# Setting the change in volume per atom of ZnTe (zinc blende) by pressure

Target: a change in volume per atom of -1.838 %, within 0.100 %, for ZnTe (zinc blende). Setting varied: pressure. Method: Stillinger-Weber in LAMMPS 22 Jul 2025. No setting other than 0.5, 1, 1.5 and 2 GPa can be run.

At 0.5 GPa, the first run yields -0.960 %. Starting from an end of the range gave a value that was too high. All remaining settings lie on one side, and 1.5 GPa is next. The result is -2.753 %.

Drawing a straight line through the last two points puts the target near 0.99 GPa. At 1 GPa, the nearest available setting, the value is -1.878 %. This is within the tolerance, so the search ends.